This search covers 13 films that contain oxygen. The target is an electron affinity of 2.269 eV, within 0.100 eV. We run HSE06@PBE in GPAW 26.7.0 for one candidate at a time. Before these calculations, the structures were relaxed with a different method, PBEsol. Earlier calculations give the band gap of each candidate. The table lists them.

| candidate | crystal structure | film | band gap (eV) |
|---|---|---|---|
| SiO2(0001) | P3_221 | 16.4 Å | 5.73 |
| CdPbO2(010) | P2_1/m | 8.0 Å | 3.14 |
| ZrGeO4(100) | Cmmm | 13.1 Å | 2.86 |
| K3Se2Cl3O7(010) | – | 8 Å, Se at the surface | 3.53 |
| TaBO4(110) | I4_1/amd | 8.8 Å | 5.33 |
| LaSbO4(010) | Pbcn | 6.5 Å | 4.39 |
| NbGaO4(100) | C2/m | 11.9 Å | 5.31 |
| MgO(11-20) | wurtzite | 8.3 Å | 4.69 |
| SrSO3(010) | P2_1/m | 13.1 Å | 5.43 |
| LaYO3(010) | C2/m | 3.8 Å | 4.23 |
| NbNO(100) | I4_1md | 7.8 Å | 2.91 |
| KClO3(010) | – | 8 Å, O at the surface | 6.78 |
| Nb2O5(010) | Pmmn | 19.3 Å | 3.03 |

This rule holds for films that contain oxygen in earlier results: if the band gap is larger, the electron affinity is mostly smaller. It guides the search.

The first candidate is SrSO3(010). The calculation gives 1.406 eV.

The result is too low, so we go to a smaller band gap. The next candidate is MgO(11-20) (band gap 4.69 eV). We get 2.270 eV.

This is the crystal we were looking for.